The task: find which of 12 crystals that contain gallium reaches a formation energy of −0.4982 eV/atom, within 0.0300 eV/atom, calculating one candidate at a time with PBEsol in SIESTA 5.4.2.

The volume per atom of the candidates, taken from earlier calculations, is listed below.

<table>
<tr><th>candidate</th><th>structure</th><th>volume per atom (Å³)</th></tr>
<tr><td>Al3Ga2Sb4As</td><td>Cm</td><td>28.104</td></tr>
<tr><td>GaIn</td><td>R-3m</td><td>22.549</td></tr>
<tr><td>Ga2AsN</td><td>R3m</td><td>17.021</td></tr>
<tr><td>GaAuTe2</td><td>I4/mcm</td><td>23.207</td></tr>
<tr><td>Sc2GaInN4</td><td>P3m1</td><td>13.910</td></tr>
<tr><td>AlGa2InAsP3</td><td>Imm2</td><td>22.522</td></tr>
<tr><td>LiGaHg2Te4</td><td>I-4</td><td>31.176</td></tr>
<tr><td>GaInB2N4</td><td>P3m1</td><td>9.527</td></tr>
<tr><td>Al2Ga3Sb3AsP</td><td>Cm</td><td>25.970</td></tr>
<tr><td>GaInS3</td><td>R3c</td><td>20.153</td></tr>
<tr><td>AlGa2AsN4</td><td>Pm</td><td>11.985</td></tr>
<tr><td>GaCo4Ge3</td><td>R3</td><td>12.063</td></tr>
</table>

Earlier results for crystals that contain gallium show that those with a larger volume per atom mostly have a higher formation energy. This guides the choice.

The first result, for GaIn, is 0.0541 eV/atom. This is more than the target, which points toward a smaller volume per atom. AlGa2AsN4, with 11.985 Å³, gives −0.4968 eV/atom. This is the crystal that was looked for, and the search ends.